The task is to find, among 9 crystals that contain palladium, one with a Young's modulus of 161.70 GPa within 4.00 GPa. Candidates are calculated one by one with PET-OMat-S in UPET. Each candidate's volume per atom, as found in earlier calculations, appears in the table below.

| candidate | structure | volume per atom (Å³) |
|---|---|---|
| MnFePd6 | Fm-3m | 14.9 |
| Pd3Pt2Ge2Sn3 | P3m1 | 20.8 |
| Ni3Pd | Pmmn | 12.0 |
| Fe4Pd | I4/mmm | 12.6 |
| MnFePd2 | I-4m2 | 14.4 |
| SrGa2CdPd | P4/nmm | 22.5 |
| Pd2Sb2PCl | P2_1 | 21.1 |
| LaPd2Ge3 | P6/mmm | 19.4 |
| Mn3PdIrMo3 | Pm | 13.6 |

The search is guided by a trend seen in earlier results for crystals that contain palladium: where the volume per atom is larger, the Young's modulus is mostly lower.

The calculation for Pd2Sb2PCl comes first and yields 54.54 GPa. The value is too low. With a smaller volume per atom of 14.9 Å³, MnFePd6 is next and gives 160.86 GPa. This is the crystal that was looked for, and the search stops here.